Here the question is which of 11 crystals that contain arsenic reaches a minimum optical phonon frequency of 62.39 cm⁻¹, give or take 2.00 cm⁻¹. The minimum optical phonon frequency is computed for one candidate at a time, with PET-OMat-S in UPET 0.3.1. The bulk modulus of each candidate is known from earlier calculations and is listed in the table below.

```
candidate     structure  bulk modulus (GPa)
MgCd2AsP           P3m1                54.3
K4MgAsP             R3m                14.6
ScAlAs2            P3m1                57.5
CuGeAsSe            R3m                60.5
Al3Sb2As           Imm2                53.6
GaInAsP          Pmn2_1                59.5
AlIn6Sb3As4         R3m                43.2
Al4In4Sb5As3       P3m1                46.2
BaPd2AsP           P4mm                58.8
NbVAs4               Cm               109.4
AlGa2Sb2As         Imm2                49.8
```

For crystals that contain arsenic, earlier results suggest that the minimum optical phonon frequency is mostly higher where the bulk modulus is higher. We use this as a guide.

1. The search begins with K4MgAsP, for which the minimum optical phonon frequency is 48.81 cm⁻¹.
2. Since the result is below the target, the next candidate should have a higher bulk modulus. We choose AlIn6Sb3As4 (43.2 GPa), which gives 21.38 cm⁻¹.
3. The result for AlIn6Sb3As4 moved away from the target, against the rule of thumb, so the bulk modulus is not the only factor. We continue the search. Because the last result is too low, the next choice is GaInAsP, a crystal with a higher bulk modulus (59.5 GPa). It gives 61.91 cm⁻¹.

This crystal therefore meets the target of 62.39 cm⁻¹, and the search is complete.